# Screening crystals that contain nitrogen for a target band gap

Which of 10 crystals that contain nitrogen has a band gap of 3.0 eV, to within 0.1 eV? To answer this, candidates are calculated one after another with r2SCAN in VASP. Prior to these calculations, all structures were relaxed with rev-vdW-DF2. The mean atomic mass of each candidate is already known and is listed below.

| candidate | mean atomic mass (u) |
|---|---|
| ZnSnN2 (P-6m2) | 53 |
| MnSnN2 (P3m1) | 50 |
| AlBN2 (Cm) | 16 |
| AuBBrN (P3m1) | 75 |
| InBN2 (Pmm2) | 38 |
| InBN2 (P-6m2) | 38 |
| B2PN (Pmm2) | 17 |
| AlB3Sb2N2 (Pmm2) | 41 |
| AlGaB2N4 (Pmm2) | 22 |
| GaB5P2N4 (Cm) | 20 |

Among crystals that contain nitrogen, a higher mean atomic mass has in earlier results mostly gone with a smaller band gap, and the selection is guided accordingly.

MnSnN2 is calculated first. Its band gap is 0.0 eV. The value is below the target. A lower mean atomic mass is therefore sought, and B2PN (17 u) is calculated next, giving 1.5 eV. As the result falls short of the target, the next candidate should have a lower mean atomic mass. AlBN2, at 16 u, is chosen and yields 3.1 eV. This result matches the target within the tolerance, so the crystal is the one being looked for. The search required three runs.